### Search for the biaxial strain in the (001) plane that gives K2SnPbO3 (C2) a target mean nearest-neighbour distance

At which biaxial strain in the (001) plane does K2SnPbO3 (C2) have a mean nearest-neighbour distance of 2.3262 Å? A deviation of up to 0.0008 Å is accepted. The search uses PBE+D3(BJ) calculations run in CP2K 2026.2. Only the settings -1, 0, +1 and +2 % are available for runs.

The search starts at 0 %. The result is 2.3193 Å. The last result was too low. It follows from physics that stretching a crystal usually moves its atoms apart. The search accordingly proceeds to +2 %. The run gives 2.3295 Å. A straight line through the last two runs reaches the target at about +1.4 %. The nearest available setting is +1 %. It gives 2.3258 Å. The condition is fulfilled. No further runs are needed.